The question is at which biaxial strain in the (001) plane the density of Ta2W3Si8Ge2 (Fmm2) reaches 9.59 g/cm³, within 0.02 g/cm³. Calculations with MACE-MPA-0 in MACE 0.3.16 answer it. No runs can be made at settings other than 0, +1, +2 and +3 %.

The search starts at 0 %. The result is 10.06 g/cm³. The last result was too high. It follows from physics that stretching a crystal usually lowers its density. The search accordingly proceeds to +1 %. The run gives 9.91 g/cm³.

The last two results define a straight line. It meets the target near +3.1 %. The next run is at +3 %, the nearest available setting, and gives 9.60 g/cm³. The target of 9.59 g/cm³ is met within the tolerance. The search stops here.